The task is to find which of 13 crystals of space group P6_3/mmc has a formation energy of -1.5683 eV/atom, to within 0.0700 eV/atom. The formation energy is calculated for one candidate at a time with SevenNet-l3i5 in SevenNet.

The table below lists the mean nearest-neighbour distance of every candidate, as obtained in earlier calculations.

| candidate | mean nearest-neighbour distance (Å) |
|---|---|
| Ti3SiC2 | 2.211 |
| Mn3Ir | 2.467 |
| NiIrGe | 2.451 |
| NiSiGe | 2.528 |
| NaBiO2 | 2.206 |
| Mn3Sn | 2.578 |
| InNiAu | 2.679 |
| Cs3CuO | 3.068 |
| SrRuO3 | 2.149 |
| Cs3CuS | 3.413 |
| Nb2AsC | 2.354 |
| Zn4Ga2O7 | 1.984 |
| LaAlSe3 | 2.614 |

For crystals of space group P6_3/mmc, previous results indicate that the formation energy is mostly higher where the mean nearest-neighbour distance is larger. The choice of the next candidate follows this trend. The first calculation, for Mn3Sn, yields 0.1137 eV/atom. Being too high, this points towards a smaller mean nearest-neighbour distance. The candidate Zn4Ga2O7, with a mean nearest-neighbour distance of 1.984 Å, gives -1.5712 eV/atom. That matches the target of -1.5683 eV/atom, so this is the crystal being looked for.